# Finding the biaxial strain in the (001) plane that gives Co5Si3Ge2 (P4/mmm) the required density

The question is at which biaxial strain in the (001) plane the density of Co5Si3Ge2 (P4/mmm) reaches 7.552 g/cm³, within 0.007 g/cm³. We answer it with SevenNet-0 calculations in SevenNet. Keep in mind that the calculations are available at 0, +0.75, +1.5 and +2.25 % and at no other settings.

Run 1 is at 0 % and yields 7.598 g/cm³.

At this point the result is too high. It is known that stretching a crystal usually lowers its density. Following that, the next run uses +0.75 %, and the value there is 7.551 g/cm³. This is acceptably close to the target of 7.552 g/cm³, so the search is complete.